# Finding the right biaxial strain in the (001) plane for the mean nearest-neighbour distance of Si2GeN4 (P2_1/m)

The goal is to find the biaxial strain in the (001) plane at which the mean nearest-neighbour distance of Si2GeN4 (P2_1/m) comes to 1.730 Å, give or take 0.001 Å. The tool for this is PET-MAD-S 1.6, run in UPET. The calculations could be run only at -3.6, -2.4, -1.2 and 0 %.

At 0 %, the first calculation yields 1.743 Å. The result is too high. Basic physics says that stretching a crystal usually moves its atoms apart. This makes −2.4 % the sensible next setting. It returns 1.730 Å. The value falls within the tolerance. With two runs, the search is complete.